The question here is which biaxial strain in the (001) plane gives SiGe (Cm) a mean nearest-neighbour distance of 2.3939 Å, within 0.0020 Å, and we settled it with Tersoff calculations in LAMMPS 22 Jul 2025. The available runs are restricted to -1.6, -0.8, 0, +0.8 and +1.6 %, and intermediate settings were not computed.

We started at 0 %, which gives 2.3848 Å.

So far the result is too low. Because stretching a crystal usually moves its atoms apart, the search continued with +0.8 % and obtained 2.3929 Å. This is within the tolerance, which ends the search after two runs.